Our aim is a density of states near the Fermi level of 0.333 states/eV per atom for NbSiC2 (P3m1), within 0.007 states/eV per atom, by choosing the biaxial strain in the (0001) plane. We find the right setting through WC calculations done with GPAW 26.7.0. All structures had first been relaxed with r2SCAN, and the calculations were then done on those structures. Calculations can be run only at the settings -1, 0, +1 and +2 %.

A first run at +1 % gives a value of 0.348 states/eV per atom. This is too high, and a single run does not tell us which way to go, so we make a second run at +2 %. It gives 0.315 states/eV per atom. The search ends without a matching setting. The settings +1 % and +2 % are neighbours, and the target of 0.333 states/eV per atom lies between their results, but neither result falls within the tolerance. The closer of the two is +1 %, with 0.348 states/eV per atom. A straight line between the two results would reach the target at about +1.5 %.